Calculations with TPSSh in VASP are used to determine the share of Sn replaced by Si at which the maximum gap near the Fermi level of SnS2 (CdI2 type) equals 2.137 eV, within 0.009 eV. Structural relaxation preceded these calculations and was carried out with r2SCAN+rVV10. Calculations are available only at the following settings: 0, 5.56, 11.11 and 16.67 %.

The search starts at 0 %, with a result of 2.164 eV.

The first run used the extreme setting at one end of the available range, and its value was already too high. Only settings on one side of it could therefore bring the value down, and the next run used 5.56 %, which gave 2.133 eV. This meets the target within the tolerance. In total, two runs were needed.